Calculations with PET-OMAD-S in UPET show at which share of Zn replaced by Cd the Grüneisen parameter of ZnS (zinc blende) comes to 0.403, within 0.020. The calculations can be done at 0, 25, 50, 75 and 100 % only.

At 0 %, the first run yields 0.736. The search started from an extreme setting. That run gave a value that was too high. All remaining settings therefore lie on one side. The next choice was 25 %, which gave 0.699. The last step went the right way but not far enough. So the next run is at 50 %, further on. It gives 0.599. The last two runs suggest, on a straight line, about 99 %. So the next run is at 100 %, the nearest setting. It gives 0.410. This is within the tolerance, and the search ends.